Calculations in SIESTA with vdW-DF2 give the effective hole mass of one candidate at a time. The search covers 12 crystals of four elements. The target is 0.663 mₑ, within 0.060 mₑ. Before these calculations, the crystal structures had been relaxed with another method, PBEsol.

Earlier calculations give the band gap of each candidate. The table lists them.

```json
[
  {"candidate": "Hf2SnPb3O9", "structure": "P4/mmm", "band gap (eV)": 2.6},
  {"candidate": "SrSn2PbO6", "structure": "I-42m", "band gap (eV)": 1.5},
  {"candidate": "Al2Ga2InP5", "structure": "R3m", "band gap (eV)": 1.2},
  {"candidate": "Al2Ga2SnO8", "structure": "C2/m", "band gap (eV)": 2.7},
  {"candidate": "Y4Hf3TiO14", "structure": "R-3m", "band gap (eV)": 3.0},
  {"candidate": "Mg3HgTe3S", "structure": "Pmm2", "band gap (eV)": 1.3},
  {"candidate": "MgZnSi2N4", "structure": "Pc", "band gap (eV)": 3.9},
  {"candidate": "Sc4AlInN6", "structure": "Cm", "band gap (eV)": 1.1},
  {"candidate": "SrCaZr2O6", "structure": "Amm2", "band gap (eV)": 3.6},
  {"candidate": "HfSiGe2O8", "structure": "C2/m", "band gap (eV)": 2.2},
  {"candidate": "MgZn4CdO6", "structure": "Cm", "band gap (eV)": 1.1},
  {"candidate": "SrZr2PbO6", "structure": "I-42m", "band gap (eV)": 3.5}
]
```

We can use a trend here. Earlier results for crystals of four elements show that the effective hole mass is mostly larger where the band gap is larger. This points to the next candidate.

We start with HfSiGe2O8. The result is 1.656 mₑ.

The value is above the target. Next is MgZn4CdO6, with a smaller band gap of 1.1 eV. It gives 0.631 mₑ.

Close enough. This is the crystal with a result near 0.663 mₑ, and no more candidates are needed.